**Target density of MgZn2O3 (P3m1): scan over biaxial strain in the (0001) plane**

The task was to find the biaxial strain in the (0001) plane at which the density of MgZn2O3 (P3m1) reached 4.717 g/cm³, within 0.010 g/cm³. This was answered with calculations using PBEsol in VASP 6.6.1. Runs were limited to -2.4, -1.2, 0, +1.2 and +2.4 %, and the answer was sought among these settings only.

We started at 0 %, which gave 4.737 g/cm³. The result was too high, and it is known that stretching a crystal usually lowers its density. The search therefore moved to +1.2 %, which gave 4.689 g/cm³. Both 0 % and +1.2 % were run, and their results bracketed 4.717 g/cm³ without either falling inside the tolerance. The nearer one was 0 %, which gave 4.737 g/cm³. Joining the two results by a straight line suggested that the target would be met at about +0.5 %.